Finding the thickness of a film with (110) faces at which InP (zinc blende) reached the band gap we wanted

We wanted to find the thickness of a film with (110) faces at which InP (zinc blende) had a band gap of 1.03 eV, give or take 0.04 eV. For that we ran PBE in GPAW. Only the settings 4.2, 8.4, 12.6 and 16.9 Å are admissible for the calculations.

To begin with we ran at 8.4 Å, and the result was 1.22 eV.

Since the result was too high and one run said nothing about the direction, the next run went at 12.6 Å. It came out at 1.01 eV. That fell inside the tolerance, and we were done after two runs.